At which biaxial strain in the (10-10) plane does the minimum direct gap of CuScO2 (P6_3/mmc) come to 2.38 eV, within 0.01 eV? Calculations with optB88-vdW in VASP answer this. The geometries rest on a prior relaxation with PBEsol, a different method from the one used for the values. Runs are possible at -2.4, -1.2, 0, +1.2 and +2.4 % only.

The first run, at 0 %, gives 2.44 eV. This is above the target. One run does not show which way to move, so a second run follows at -1.2 %. It gives 2.46 eV. The last two runs, joined by a straight line, point to about +3.6 %. The search takes +2.4 %, the nearest available, and obtains 2.38 eV. The value falls within the tolerance of the target, which ends the search.

The runs above are summarized in the next table, in the order in which they took place.

```
strain (%)  minimum direct gap (eV)
0                              2.44
-1.2                           2.46
2.4                            2.38
```